This search looked for the share of Co replaced by Rh that brought the bulk modulus of Al2CoRu (P4/mmm) to 218 GPa, within 1 GPa, using r2SCAN calculations in the unnamed code. Only 0, 33.3, 66.7 and 100 % were available as settings for the runs.

The starting point was 33.3 %, where the value came out as 209 GPa.

The result lay below the target, and a second point was needed to find the direction. At 66.7 % the value was 213 GPa.

Still short of the target, the search went further in the same direction, to 100 %. The value there was 218 GPa.

Since this lay within the tolerance, the search was complete.